## Which thickness of a film with (11-20) faces brings the electron affinity of AlBN2 (P3m1) to a set value?

Which thickness of a film with (11-20) faces gives AlBN2 (P3m1) an electron affinity of 2.502 eV, to within 0.030 eV? Runs with HSE06 in Quantum ESPRESSO 7.5 settle the question. You start from structures that were already relaxed with r2SCAN. Only the settings 4.3, 5.7, 7.1 and 8.6 Å are available for runs.

The search begins at 7.1 Å, which gives 2.013 eV. The value is below the target. A single run gives no direction, so you try 8.6 Å next and get 1.970 eV. The last step went the wrong way, so the next run goes to the other side, to 5.7 Å. It gives 2.258 eV. The direction is right and the step too small. A run at 4.3 Å, further on, gives 2.509 eV. This lies within the tolerance, so the search stops.